This part of the work searches over biaxial strain in the (001) plane for AlIn3Cu4O8 (C2/m) until its mean nearest-neighbour distance matches 1.9051 Å to within 0.0010 Å, using PBEsol calculations in VASP 6.6.1. Only -1.5, -0.75, 0, +0.75 and +1.5 % are open to us as settings for the runs.

Starting from -0.75 %, we get 1.8913 Å. Our current value is too low, and stretching a crystal usually moves its atoms apart. That tells us which side to search, so the next setting was 0 %, giving 1.8981 Å. A linear estimate from the last two runs points to about +0.77 %. The nearest available setting is +0.75 %, and it gives 1.9053 Å. This is close enough to the target of 1.9051 Å, and we stop after three runs.